Finding the strain along [010] under uniaxial stress that gives TiO2 (Pnma) the wanted volume per atom

Question: at which strain along [010] under uniaxial stress does TiO2 (Pnma) reach a volume per atom of 11.23 Å³, to within 0.01 Å³? The answer comes from PET-OMAD-S calculations run in UPET 0.3.1. We only have calculations at -1.5, 0, +1.5 and +3 %, so those are the settings to choose from.

We start at 0 %, which gives 11.31 Å³.

So far the result is too high. We know that stretching a crystal usually gives it more volume, so the search moves to −1.5 %. That run gives 11.23 Å³. This hits the target. The setting is −1.5 %, with a value of 11.23 Å³, found in two runs.